The effective electron mass of crystals of four elements: a search for a target value

The task is to find, among 15 crystals of four elements, one whose effective electron mass equals 0.24 mₑ within 0.02 mₑ. Calculations with r2SCAN in the unnamed code are done one candidate at a time. The crystal structures had been relaxed beforehand with PBE. We begin with known results. Earlier calculations provide the band gap of each candidate, as listed below.

| candidate | structure | band gap (eV) |
|---|---|---|
| Al2Ga3SbAs4 | Imm2 | 0.8 |
| TiSnPb2O6 | P4mm | 2.5 |
| Lu4NbInO10 | Cc | 3.3 |
| V2MnCoSb2 | R3m | 0.4 |
| MgZnCdO3 | P3m1 | 1.6 |
| Mg4SiGeO8 | I-4 | 4.2 |
| Ca2TaBiO6 | I4/m | 2.9 |
| HfGe2SnO8 | Cm | 2.7 |
| AlGa2In3N6 | Cm | 0.9 |
| Sc3AlGa2N6 | Cm | 2.9 |
| LuYTa2O8 | P2 | 4.7 |
| Zn2Al3InO8 | Cm | 2.6 |
| MgZnSnO4 | Pmc2_1 | 2.2 |
| Zn2In2CdO6 | R3m | 0.8 |
| Sc2Al3CuO8 | P1 | 2.2 |

Earlier results for crystals of four elements show a pattern. Those with a larger band gap mostly have a larger effective electron mass. This guides the choice of candidates.

The starting candidate is Mg4SiGeO8. The value obtained is 0.39 mₑ.

The result lies above the target. We therefore turn to a crystal with a smaller band gap: Lu4NbInO10, at 3.3 eV. Its value is 0.51 mₑ.

The rule of thumb fails for Lu4NbInO10. Its result lies further from the target. So the band gap is only a partial guide, and the search continues. A crystal with a smaller band gap was needed after this high value, and Zn2Al3InO8, at 2.6 eV, was calculated, giving 0.31 mₑ.

A straight line through the two latest results suggests a band gap of about 2.4 eV. Since TiSnPb2O6 lies nearest, at 2.5 eV, it is calculated next. The value is 0.55 mₑ.

This result for TiSnPb2O6 runs against the rule of thumb. Other factors besides the band gap play a part. The search proceeds. Since the value is too high, we try MgZnCdO3. Its band gap of 1.6 eV is smaller. The result is 0.23 mₑ.

The search is complete after five runs. This is the crystal sought.